The biaxial strain in the (001) plane needed for a target band gap in SiGeO4 (Pc)

We want the biaxial strain in the (001) plane at which SiGeO4 (Pc) has a band gap of 4.882 eV, to within 0.006 eV. To find it we run revPBE+D3(BJ) in CP2K at several settings. The crystal structures were relaxed beforehand with LDA, not with the method used for these values. Runs are possible only at -1.5, 0, +1.5 and +3 %.

A first calculation at +3 % yields 4.784 eV. The first run sat at one end of the available range and came out too low, so only settings on one side remain. The next run uses 0 % and gives 4.878 eV. This is close enough to the target of 4.882 eV, and the search stops after two runs.